Finding the biaxial strain in the plane normal to [001] that gives MnSi (P2_13) a target volume per atom

Calculations with PBE in the unnamed plane-wave code are used to find out at which biaxial strain in the plane normal to [001] the volume per atom of MnSi (P2_13) equals 12.19 Å³, to within 0.07 Å³. The set of settings for which runs can be carried out is fixed to -4.44, -0.88, -0.57, 0, +1.9 and +4.18 %.

The first run, at 0 %, gives 11.53 Å³. The next setting follows from the fact that stretching a crystal usually gives it more volume. Since the value so far is too low, the run is made at +4.18 %, and the result is 12.24 Å³. With this result inside the tolerance, the workflow stops, having used two runs in total.